**Finding a crystal with a target ionisation energy among films with (001) faces**

We look for a crystal among 14 films with (001) faces with an ionisation energy of 6.52 eV, to within 0.10 eV. Each candidate is calculated separately, using PBE in CP2K 2026.2. The following table gives the band gap for each candidate, as obtained in earlier calculations.

| candidate | crystal structure | film | band gap (eV) |
|---|---|---|---|
| TaNO(001) | C2/m | 12.9 Å | 1.709 |
| LaTaO4(001) | C2/m | 14.2 Å | 3.405 |
| PbS(001) | – | 15 Å, Pb at the surface | 0.581 |
| ScInO3(001) | C2/m | 6.6 Å | 2.467 |
| ScNbO4(001) | I4_1/a | 5.3 Å | 3.695 |
| SrLiSbS3(001) | P2_1/c | 12.1 Å | 1.804 |
| CaO(001) | – | 14 Å, Ca at the surface | 3.311 |
| TeO2(001) | P2_12_12_1 | 13.2 Å | 2.939 |
| ZnP2(001) | P2_1/c | 3.7 Å | 0.883 |
| HfSnO4(001) | P2/c | 5.3 Å | 1.722 |
| NaTaO3(001) | Pnma | 5.5 Å | 3.436 |
| SiGeSn2(001) | C2/m | 7.5 Å, H-capped | 0.819 |
| ZrO2(001) | P2_1/c | 10.6 Å | 3.921 |
| LaNbO4(001) | I4_1/a | 11.7 Å | 3.897 |

Among films with (001) faces, a larger band gap has mostly gone with a higher ionisation energy in earlier results, and the search uses this to choose the next candidate.

Our first calculation, for ScNbO4(001), gives an ionisation energy of 7.15 eV. Since the value is too high, we pick TeO2(001), whose band gap is smaller at 2.939 eV. The calculation gives 6.84 eV. The linear estimate from the last two results is a band gap of about 2.159 eV. We take ScInO3(001), the nearest candidate left with 2.467 eV, and obtain 6.52 eV. Since this matches 6.52 eV within the tolerance, the search ends with this crystal.